The aim is to find the share of Sb replaced by P at which the lattice parameter c of In4Sb3As (Amm2) equals 12.23 Å, within a tolerance of 0.05 Å. The calculations use PET-OMat-S+D3(BJ) in UPET. The set of settings at which calculations were possible is limited to 0, 33.3, 66.7 and 100 %.

A first run is made at 100 %, giving 11.89 Å. A value that is too low at an extreme setting leaves only one direction open. Accordingly, 66.7 % was examined next, and it gave 12.26 Å. This lies within the tolerance around the target of 12.23 Å, and the search ends after two runs.